Density of states near the Fermi level screening of crystals of space group Pmm2 that contain nitrogen

We search 8 crystals of space group Pmm2 that contain nitrogen for a density of states near the Fermi level of 0.55 states/eV per atom within 0.01 states/eV per atom, running PBE in VASP 6.6.1 on one candidate after another.

The table below lists the volume per atom of each candidate from earlier calculations.

| candidate | volume per atom (Å³) |
|---|---|
| TaMoN2 | 10.6 |
| AlIn3Sb3N | 28.8 |
| ZrHf2NbN4 | 11.6 |
| HfTi2NbN4 | 10.5 |
| GaInSbN | 21.8 |
| ZrVN2 | 10.6 |
| TaVCN | 10.2 |
| Ti2Ta2CN3 | 10.4 |

The choice draws on earlier results for crystals of space group Pmm2 that contain nitrogen: where the volume per atom is larger, the density of states near the Fermi level is mostly lower. The first calculation, for TaVCN, returns a density of states near the Fermi level of 0.66 states/eV per atom. To bring the value down, we pick a crystal with a larger volume per atom, ZrHf2NbN4 at 11.6 Å³. It gives 0.33 states/eV per atom. Too low. The next choice is Ti2Ta2CN3, with a smaller volume per atom of 10.4 Å³, and it returns 0.40 states/eV per atom. The search ends without a match. The results so far and the search rule put the wanted crystal at a volume per atom between 10.2 Å³ and 10.4 Å³, but no untried candidate falls in that range. The closest result belongs to TaVCN, at 0.66 states/eV per atom.